The question here is which biaxial strain in the (10-10) plane gives Al2CoCu (R3m) a density of 5.391 g/cm³, within 0.008 g/cm³. I calculated it with MACE-MPA-0 in MACE 0.3.16. I have 0, +1, +2 and +3 % to choose from when setting up runs, and nothing in between.

First run: 0 %, result 5.500 g/cm³. The result so far is too high. Since stretching a crystal usually lowers its density, I moved to +1 %, which gives 5.446 g/cm³. From a linear estimate over the last two runs, the target should be near +2.0 %. The nearest setting I can use is +2 %: 5.393 g/cm³. This meets the target of 5.391 g/cm³ within the tolerance, and I stopped after three runs.

For reference, I have collected all of these runs below in the order I ran them.

<table>
<tr><th>strain (%)</th><th>density (g/cm³)</th></tr>
<tr><td>0</td><td>5.500</td></tr>
<tr><td>1</td><td>5.446</td></tr>
<tr><td>2</td><td>5.393</td></tr>
</table>